### Locating the biaxial strain in the (0001) plane that yields the required in-plane stress in YGaN2 (P3m1)

To find the biaxial strain in the (0001) plane giving YGaN2 (P3m1) an in-plane stress of 2.628 GPa (tolerance 0.400 GPa), a series of PET-OMat-S calculations was carried out in UPET. Results can only be obtained for -2.4, -1.2, +1.2 and +2.4 %.

At -2.4 %, the first calculation gives -4.361 GPa. At this stage the result is too low. It is known that more stretching needs more tensile stress, so the search moved to +1.2 %, which gave 1.493 GPa. A linear estimate from the last two runs puts the target at roughly +1.9 %. The closest setting available is +2.4 %, and it gives 2.900 GPa. As this is within the tolerance around the target, the search ends.